Task: determine the strain along [001] under uniaxial stress for which the transverse strain of ZrGeTe (P4/nmm) equals −0.4 % to within 0.1 %, using r2SCAN+rVV10 calculations in the unnamed code. Restrict the search to -2.4, -1.2, +1.2 and +2.4 %, since these are the only settings at which runs can be carried out.

A first calculation at −1.2 % yields 0.3 %.
The value so far is too high. Since a crystal that is stretched in one direction usually shrinks across it, the next setting to try is +1.2 %, which gives −0.4 %.
This falls within the tolerance, which ends the search.